**Which of the crystals that contain mercury meets a target minimum direct gap?**

This study searches 8 crystals that contain mercury for a minimum direct gap of 1.288 eV within 0.030 eV. Each candidate is evaluated in turn with rSCAN as implemented in VASP. The calculations employ structures relaxed in advance with r2SCAN. For each candidate, the mean atomic mass is available in advance and is shown below.

| candidate | structure | mean atomic mass (u) |
|---|---|---|
| Cd5HgSeS5 | P31m | 83 |
| KHgSe | C2/m | 106 |
| ZnCd3HgTe4Se | C222 | 119 |
| La2NiHgO6 | R-3 | 63 |
| HgCdTe2 | P3m1 | 142 |
| MgCd2Hg3S6 | P3m1 | 87 |
| Zn2CdHgSe4 | R3m | 95 |
| Zn5HgTe6 | Pm | 108 |

Earlier results for crystals that contain mercury indicate that those with a higher mean atomic mass mostly have a smaller minimum direct gap, and this trend guides the choice of candidates. For the first candidate, Zn2CdHgSe4, the calculated minimum direct gap is 0.486 eV. The result is below the target, so La2NiHgO6, with a lower mean atomic mass of 63 u, is calculated next and gives 1.275 eV. As this matches the target within the tolerance, the crystal sought has been found and the search terminates.